SiO2 (Fd-3m): biaxial strain in the (110) plane required for a target mean nearest-neighbour distance

For SiO2 (Fd-3m), the biaxial strain in the (110) plane giving a mean nearest-neighbour distance of 1.608 Å within 0.001 Å is located with PBE calculations in VASP. The accessible settings are limited to -2, -1, 0, +1 and +2 %.

The calculation at 0 % comes first and gives 1.615 Å. Because stretching a crystal usually moves its atoms apart, a value that is too high calls for −1 %. This gives 1.608 Å. The target of 1.608 Å is thus met within tolerance, after two runs.